A crystal with an ionisation energy of 5.93 eV, within 0.06 eV, was searched for among 13 films that contain selenium. To this end, the ionisation energy was computed with VASP 6.6.1, using PBEsol, for one candidate at a time.

Earlier calculations provide the mean nearest-neighbour distance for every candidate. These values are given below.

```
candidate          crystal structure                    film  mean nearest-neighbour distance (Å)
Bi2Sb2Te3Se3(010)               C2/m                   8.4 Å                                2.722
CdSe(11-20)                 wurtzite                   4.3 Å                                2.564
MgHgTeSe(11-20)                  R3m                   8.9 Å                                2.622
Mg3Hg2SeS4(11-20)                R3m                   6.2 Å                                2.441
PdSeS(010)                    P2_1/c                   8.6 Å                                2.260
Hf3Sn3Se4O8(010)                   –  7 Å, Se at the surface                                2.144
Ti3Se2O4(001)                      –  7 Å, Se at the surface                                2.036
Pb2SeS(11-20)                   P3m1                   5.0 Å                                2.734
Zn5TeSe2S2(11-20)                R3m                   7.9 Å                                2.352
Cd3TeSe2(110)                 Cmc2_1                   4.3 Å                                2.601
CdPbSeS(11-20)                   R3m                   4.1 Å                                2.571
Pb5Te3Se2(010)                  C2/m                  12.6 Å                                2.957
LaBiSe2O(100)                 P4/nmm                   4.1 Å                                2.486
```

The choice of the next candidate was based on earlier results for films that contain selenium, according to which a larger mean nearest-neighbour distance is mostly accompanied by a lower ionisation energy. The search was started with Cd3TeSe2(110), giving 5.81 eV. Since the value fell short of the target, CdSe(11-20), with a smaller mean nearest-neighbour distance of 2.564 Å, was calculated next, yielding 5.91 eV. Since this result lies within the tolerance, the search was concluded with this crystal.